This search looked for the biaxial strain in the (100) plane that brought the in-plane stress of CuAgPdSn (Pm) to 3.25 GPa, with a tolerance of 0.40 GPa, using PBEsol in VASP 6.6.1. The workflow allowed runs at -2.4, -1.2, +1.2 and +2.4 % and at no other settings.

The search began at +1.2 %, which gave 1.69 GPa. The run left the value too low. As more stretching needs more tensile stress, the setting was moved to +2.4 %, and the result was 3.15 GPa. With the result within the tolerance around the target of 3.25 GPa, the search was complete after two runs.